**Setting the in-plane stress of Ge (P6_3/mmc) by biaxial strain in the (10-10) plane**

Calculations with Tersoff in LAMMPS were run to find the biaxial strain in the (10-10) plane that brings the in-plane stress of Ge (P6_3/mmc) to -5.981 GPa, within 0.500 GPa. Only the following settings are available for the runs: -3, -1.5, +1.5 and +3 %.

With the first setting, -1.5 %, the value is -2.782 GPa.

So far the value is too high. Since more stretching needs more tensile stress, the next setting lies on the side that corrects this, and -3 % gives -5.856 GPa.

With this, the search is complete after two runs.